The goal is to find, among 12 crystals that contain palladium, one with a shear modulus of 80.91 GPa ± 2.00 GPa. Each candidate is calculated with MACE-MPA-0 in MACE.

Earlier calculations give the following values of formation energy for the candidates.

| candidate | formation energy (eV/atom) |
|---|---|
| Zr3TiPd4Sn4 (P-43m) | -0.71 |
| PdPt3Sb8 (R-3) | -0.44 |
| FePd (P4/mmm) | -0.05 |
| MnFePd9Pt (P3m1) | -0.13 |
| In3Pd8Sn (P-6m2) | -0.50 |
| Th2Au3Pd (P-6m2) | -0.73 |
| SrPdPt4 (P-6m2) | -0.53 |
| MnFe4Co6Ni4Pd (Fmmm) | 0.00 |
| Co6PdPtSi8 (R3) | -0.52 |
| Co6NiPd (Pmm2) | 0.04 |
| PdPt3S4 (Fmmm) | -0.43 |
| Co3PdGe4 (C2/m) | -0.23 |

For crystals that contain palladium, earlier results link a higher formation energy to a higher shear modulus in most cases. This trend guides which candidate is tried next. First, SrPdPt4 is calculated, giving a shear modulus of 58.82 GPa. Since the value is too low, we choose Co3PdGe4, whose formation energy is higher at -0.23 eV/atom. The result is 62.42 GPa. Below the target, so the search turns to a higher formation energy. MnFe4Co6Ni4Pd, at 0.00 eV/atom, yields 79.95 GPa. After three runs, MnFe4Co6Ni4Pd reaches 79.95 GPa and so matches 80.91 GPa.